Calculations with PBE in VASP were performed for one candidate at a time, to identify which of 13 crystals of space group P4/mmm has a volume per atom of 11.899 Å³ within 0.700 Å³. Known values of the mean atomic mass for the candidates are as follows.

| candidate | mean atomic mass (u) |
|---|---|
| Mg4Te2SeS | 57.9 |
| YTiSO2 | 40.2 |
| TiVCN | 31.2 |
| TiPbTeO2 | 82.9 |
| V2PC | 36.2 |
| PdIr | 149.3 |
| Cd2SbI | 118.4 |
| Ba2HfPbO6 | 75.6 |
| Sr2ZrVO6 | 41.3 |
| KAg | 73.5 |
| ZnNi | 62.0 |
| V6PdPt | 75.9 |
| Ti2NiRu | 63.9 |

The choice of candidates relied on earlier results for crystals of space group P4/mmm, in which the volume per atom is mostly larger where the mean atomic mass is higher.

The search starts with TiPbTeO2, which gives 18.977 Å³. To lower the result, a candidate with a lower mean atomic mass was selected: Mg4Te2SeS, with 57.9 u. It gives 23.230 Å³. The result for Mg4Te2SeS moved away from the target, contrary to the rule of thumb, so the mean atomic mass alone does not determine the outcome. The search was continued. Since the value exceeds the target, V2PC was taken next because of its lower mean atomic mass of 36.2 u. The result is 11.517 Å³. With this result within the tolerance, the search is complete. It required three runs.